## Control of the volume per atom of CsCl (CsCl type) by the share of Cs replaced by Rb

Using PET-OMAD-S in UPET, we determine the share of Cs replaced by Rb at which CsCl (CsCl type) attains a volume per atom of 32.2 Å³, to within 0.2 Å³. We compute this quantity only at 0, 33.3, 66.7 and 100 %.

The first run, at 66.7 %, gives 30.9 Å³.

This lies below the target, and one point cannot show how the value changes, so a second run follows at 0 %. It gives 33.5 Å³.

A linear estimate from the last two runs puts the target near 33 %, so we run at 33.3 %, the closest available setting, and obtain 32.3 Å³.

This run satisfies the tolerance and completes the search.